Target: a bulk modulus of 178 GPa, within 5 GPa, among 11 crystals that contain palladium. Calculations are MACE-MPA-0 in MACE, one candidate per run. Listing the formation energy of each candidate, taken from calculations done before:

| candidate | structure | formation energy (eV/atom) |
|---|---|---|
| CoNi2Pd | Cmmm | 0.07 |
| PdPtSiGe | Cm | -0.55 |
| FeCo2Ni2Pd3 | Pm | 0.02 |
| Ni3Pd | C2/m | 0.03 |
| MnCoNiPd | Pmm2 | -0.01 |
| In3Au2PdSn6 | Cm | -0.10 |
| Ni6Pd | R-3 | 0.03 |
| FeNiCuPd | Pmm2 | 0.01 |
| Ni5Pd | C2/m | 0.04 |
| Cu2AuPdSn2 | P4/nmm | -0.18 |
| LaGaInPd | Cmmm | -0.72 |

Earlier results for crystals that contain palladium show that those with a higher formation energy mostly have a higher bulk modulus. I use this to choose the next candidate.

I started with Ni3Pd and got 192 GPa. Above target. Next candidate: FeNiCuPd, formation energy 0.01 eV/atom, which is lower. It gives 169 GPa. The result is below the target, so I picked FeCo2Ni2Pd3, with a higher formation energy of 0.02 eV/atom. Result: 175 GPa. Good enough: this crystal meets the target, and it took three runs.